Target: a lattice parameter b of 7.0080 Å for AlAs (wurtzite), within 0.0100 Å, set by share of As replaced by P. Runs use PET-OMat-S in UPET. The choice of setting is restricted to 0, 25, 50, 75 and 100 %.

Starting at 100 % gives 6.7386 Å.
The first run sat at one end of the settings and fell short of the target. Only one side is left to search, so 50 % comes next, with 6.8709 Å.
Not far enough yet. Continuing to 25 % gives 6.9400 Å.
A straight line through the last two runs reaches the target at about 0 %. The nearest available setting, 0 %, gives 7.0125 Å.
The target of 7.0080 Å is met at 0 % with 7.0125 Å, after four runs.